Target: a volume per atom of 12.414 Å³ ± 0.060 Å³ for Ti4Al3CoCu8 (P4/mmm). The setting varied is pressure, and each run is an r2SCAN calculation in the unnamed code. The available settings are limited to 0, 4, 8, 12 and 16 GPa.

The search begins at 16 GPa, which yields 12.191 Å³. It is known that pressure lowers the volume per atom. As the value at this point was too low, 8 GPa was chosen next and returned 12.711 Å³. From a linear estimate the target should lie at roughly 12.6 GPa. The run is made at 12 GPa, the closest available setting, and returns 12.437 Å³. As this is close enough to the target of 12.414 Å³, no further runs were needed.

The following table sets out each of these runs in turn, from first to last.

```
pressure (GPa)  volume per atom (Å³)
16                            12.191
8                             12.711
12                            12.437
```